We search 9 crystals of four elements for a band gap of 1.536 eV, within 0.060 eV, calculating one candidate after another with r2SCAN+D3(BJ) in VASP. We used structures already relaxed with r2SCAN and did not relax them again.

For all candidates the mean atomic mass is known in advance:

```
candidate	structure	mean atomic mass (u)
AlGaSbAs	R3m	73.3
Cu2HgSnS4	I-42m	71.8
Na2La2Si3O10	I4/mmm	33.4
Hg4TeSeS2	Amm2	134.1
Al3Ga3Sb2As4	Cm	69.4
Hg2Ge2N3Cl3	R3	69.5
AlIn2SbAs2	P3m1	88.0
GaIn2SbAs2	Imm2	95.2
Ga3In2As4P	R3m	76.9
```

The choice follows a trend seen for crystals of four elements. Earlier results show that a higher mean atomic mass mostly comes with a smaller band gap.

Starting with Na2La2Si3O10, we get 3.378 eV. Too high. We move to a higher mean atomic mass and take AlIn2SbAs2, with 88.0 u, which gives 0.000 eV. The linear estimate from the last two results is a mean atomic mass of about 63.2 u. Of those left, Al3Ga3Sb2As4 is nearest at 69.4 u: 1.052 eV. Look at the interval first. The rule and the results put the wanted mean atomic mass between 33.4 u and 69.4 u. Then look at what is still untried: none of it lands in that interval. That leaves Al3Ga3Sb2As4 as the closest result, at 1.052 eV, after three runs.